The question was which of 11 crystals of space group P4/m has a minimum direct gap of 1.487 eV, within 0.100 eV. The minimum direct gap was calculated with PBE in VASP 6.6.1, for one candidate at a time.

The candidates are listed below together with their mean atomic mass, known from before.

| candidate | mean atomic mass (u) |
|---|---|
| Cs2SnPbI6 | 135 |
| Na2TaNbO6 | 42 |
| Sr2ZrSnO6 | 48 |
| Na2SnPbI6 | 113 |
| Sr2HfPbO6 | 66 |
| KNa2SbI6 | 97 |
| Li2TaSbO6 | 41 |
| Cs2GeSnI6 | 122 |
| Cs2CdSnI6 | 126 |
| Sr2ZrHfO6 | 54 |
| LiAg2SbI6 | 111 |

Earlier results for crystals of space group P4/m show that those with a higher mean atomic mass mostly have a smaller minimum direct gap, and this was used to guide the choice of candidates.

1. A value of 3.647 eV was obtained for Sr2ZrHfO6, the first candidate.
2. The result exceeded the target, and Cs2GeSnI6, whose mean atomic mass was 122 u, was chosen for its higher mean atomic mass. It gave 0.505 eV.
3. From a straight line through the last two results, a mean atomic mass of about 101 u would be needed. KNa2SbI6, with 97 u, is the closest of those left and gave 0.459 eV.
4. Against the rule of thumb, KNa2SbI6 took the result further from the target. Evidently the mean atomic mass is not the only thing that matters, and the search went on. To bring the result up, Sr2HfPbO6 was taken next, as its mean atomic mass of 66 u is lower. It gave 1.562 eV.

This crystal is therefore the one that was looked for, and the search was ended there.